### AlCuSe2 (I-42d): adjusting the biaxial strain in the (100) plane to set the mean nearest-neighbour distance

To find the biaxial strain in the (100) plane at which AlCuSe2 (I-42d) has a mean nearest-neighbour distance of 2.433 Å (within 0.001 Å), I ran PBEsol calculations in SIESTA. Runs are restricted to the following settings: -2, -1, 0, +1 and +2 %.

At −1 %, the first calculation gives 2.416 Å.

So far the value is too low. The next setting follows from the fact that stretching a crystal usually moves its atoms apart, which points to 0 %. Its result is 2.421 Å.

A linear estimate from the last two points puts the target near +2.4 %. The closest setting that can be run is +2 %, and it gives 2.433 Å.

That is within the tolerance, so the search stops here.